Which of these 12 crystals that contain mercury has a Debye temperature of 213.6 K, within 5.0 K? We calculate the Debye temperature with PET-MAD-S 1.6 in UPET 0.3.1, one candidate at a time. Before starting, it helps to look at what is already known. The mean nearest-neighbour distance of each candidate has been calculated before and is given below.

| candidate | structure | mean nearest-neighbour distance (Å) |
|---|---|---|
| CuAgHgGeS4 | I-4 | 2.33 |
| HgSnTeSe | P4/mmm | 2.97 |
| Hg2AsI | R-3m | 2.92 |
| HgPdP4 | Pc | 2.29 |
| ZnCd2HgTe2Se2 | Pm | 2.62 |
| Mg2Hg2TeSe3 | P3m1 | 2.64 |
| Cd2HgF6 | Immm | 2.34 |
| K4HgAs2 | R-3m | 2.99 |
| Cs2CdHgCl6 | Fm-3m | 2.85 |
| Cd2HgSeS2 | I-4m2 | 2.57 |
| Hg5SeS4 | R3m | 2.58 |
| ZnHgSeS | P3m1 | 2.46 |

We can use what is known about crystals that contain mercury. In earlier results, those with a larger mean nearest-neighbour distance mostly had a lower Debye temperature, and we choose the next candidate accordingly.

1. We begin with Mg2Hg2TeSe3, which gives 166.6 K.
2. To bring the result up, we pick a crystal with a smaller mean nearest-neighbour distance, namely ZnHgSeS at 2.46 Å. The calculation gives 204.5 K.
3. Drawing a straight line through the two latest results, we expect the target at a mean nearest-neighbour distance of about 2.42 Å. We take Cd2HgF6, at 2.34 Å, and obtain 288.7 K.

After three runs, the search ends without a match. The results so far, together with the rule that guided the search, place the wanted crystal at a mean nearest-neighbour distance between 2.34 Å and 2.46 Å, but none of the untried candidates falls in that range. The closest result was that of ZnHgSeS, at 204.5 K.